Pressure and the lattice parameter a of NaLaTi2O6 (Fm-3m)

Goal: find the pressure at which the lattice parameter a of NaLaTi2O6 (Fm-3m) reaches 7.763 Å, within 0.004 Å. Calculations with SevenNet-0 in SevenNet 0.13.0 are used to answer this. We can run at 0, 1.5, 3 and 6 GPa, with nothing in between.

At 0 GPa, the first calculation returns 7.804 Å.

Result too high at this point. It is known that pressure usually shortens the lattice parameters. Following that, 3 GPa was tried and gave 7.761 Å. That is within tolerance, so the search stops here.